I wanted to know at which pressure the minimum direct gap of Sr3SiSe (P3m1) would come to 0.55 eV, within 0.01 eV. This was worked out with PBE calculations in the unnamed code. Calculations could be done only for the settings 0, 1, 2 and 4 GPa, and no values between or beyond these were available.

The first setting tried was 4 GPa, and the result was 0.50 eV. Since the first run had been at the end of the available settings and its value was too low, the remaining candidates all lay on one side. Running 1 GPa next gave 0.59 eV.

The last two runs, joined by a straight line, pointed to about 2.3 GPa. Since the nearest available setting was 2 GPa, the run was made there. It gave 0.55 eV. This result was close enough to the target of 0.55 eV, and the search was stopped after three runs.